Among 10 crystals that contain indium, one with an elastic constant C44 of 37.1 GPa, within 2.0 GPa, is sought. The elastic constant C44 is calculated for one candidate after another with PET-OMat-S in UPET.

The formation energy of each candidate is known from earlier calculations and is listed below.

| candidate | formation energy (eV/atom) |
|---|---|
| TiZnIn2N4 (P-6m2) | -0.270 |
| TiIn3C3 (P6_3/mmc) | 0.749 |
| Nb15In (Pm-3m) | 0.007 |
| In3Ni6CuAg2 (P-6m2) | 0.080 |
| GaIn4Sb3As2 (R3m) | -0.122 |
| In2Ni3 (R-3m) | -0.134 |
| Ga3In2N5 (R3m) | -0.224 |
| Sr2SmIn (Heusler) | 0.019 |
| Al3GaIn2N6 (P3m1) | -0.706 |
| KIn2AsC (P4mm) | 0.428 |

For crystals that contain indium, a higher formation energy has mostly been found together with a lower elastic constant C44. The next candidate is chosen on this basis.

The first candidate is Nb15In, for which an elastic constant C44 of 9.9 GPa is obtained. This is too low, so a crystal with a lower formation energy is taken next: TiZnIn2N4, with -0.270 eV/atom. It gives 55.9 GPa. From a linear estimate through the last two results, the target corresponds to a formation energy of about -0.157 eV/atom. The closest remaining candidate is In2Ni3, with -0.134 eV/atom, which yields 37.0 GPa. The target value of 37.1 GPa is reached with this crystal, after three runs in total.